Dependence of the Debye temperature of BeHgS2 (R3m) on strain along [0001] under uniaxial stress

For BeHgS2 (R3m), the strain along [0001] under uniaxial stress is varied until the Debye temperature lies within 0.5 K of 274.1 K. The Debye temperature at each setting is calculated with PBEsol in Quantum ESPRESSO. Runs are available only at 0, +1.2, +2.4 and +3.6 %.

The first run, at +2.4 %, gives 281.9 K. Above target. A second point at +3.6 % is needed to see the direction and gives 283.3 K. Since the value moved away from the target, +1.2 % on the other side comes next and yields 279.0 K. The step helped but did not suffice. At 0 %, further along, the result is 274.3 K. The result matches the target of 274.1 K within the tolerance, so the search stops after four runs.